The mean nearest-neighbour distance of BN (P6_3/mmc) was to be brought to 1.4480 Å, within 0.0010 Å, by choice of the strain along [1-100] under uniaxial stress. The runs used vdW-DF-C09 in SIESTA. Only the settings -3, -2, -1 and 0 % were available for the runs.

The run at 0 % came first and gave 1.4579 Å. So far the value had been too high. It is known that stretching a crystal usually moves its atoms apart. On that basis −2 % was chosen next, and it gave 1.4384 Å. The last two runs, joined by a straight line, met the target near −1.0 %. The next run used −1 %, as near as was available, and gave 1.4480 Å. The value lay within the tolerance, which ended the search.